Among 15 crystals that contain magnesium, the aim is one with a mean nearest-neighbour distance of 1.8691 Å, give or take 0.0400 Å. The mean nearest-neighbour distance is calculated with SevenNet-l3i5 in SevenNet 0.13.0 for one candidate after another.

Each candidate comes with a known mean atomic mass, shown in the following table.

| candidate | mean atomic mass (u) |
|---|---|
| MgZnAl4O8 (Cm) | 23.26 |
| K2MgZnF6 (Fm-3m) | 28.19 |
| MgCd2Hg3O6 (Cm) | 78.91 |
| MgSc3O (Pm-3m) | 35.03 |
| Mg2Sn2SeS3 (Cm) | 57.65 |
| Mg3Ru2 (P4_132) | 55.01 |
| MgSnP2 (P3m1) | 51.24 |
| MgZrRuSn (F-43m) | 83.83 |
| MgGaIn2 (I-4m2) | 80.92 |
| MgZn2Se3 (P3m1) | 65.33 |
| Mg2Hg3O5 (Imm2) | 73.04 |
| Mg2GeSe2O2 (Cm) | 44.45 |
| Mg2GeSnO6 (Cm) | 33.59 |
| Ca2MgZn3O6 (R3) | 33.05 |
| MgAg (CsCl type) | 66.09 |

Earlier results for crystals that contain magnesium show that those with a higher mean atomic mass mostly have a larger mean nearest-neighbour distance as well, which helps guide the choice.

To begin, Ca2MgZn3O6 is calculated. Its mean nearest-neighbour distance is 2.0305 Å.

Since the value is above the target, MgZnAl4O8 follows, its mean atomic mass of 23.26 u being lower. It returns 1.9091 Å.

That matches the target of 1.8691 Å, so this crystal is the one sought.